For Sn (diamond), which biaxial strain in the (110) plane gives an in-plane stress of -0.76 GPa? A result within 0.07 GPa counts. We find out with PET-OMat-S in UPET 0.3.1. Only a fixed set of settings can be run: -1, -0.5, +0.5 and +1 %.

First run: at +0.5 %, we get 0.32 GPa.

With the value too high, we look to what we know: more stretching needs more tensile stress. This points to -1 %, which gives -0.72 GPa.

Good, that is within the tolerance. No more runs are needed.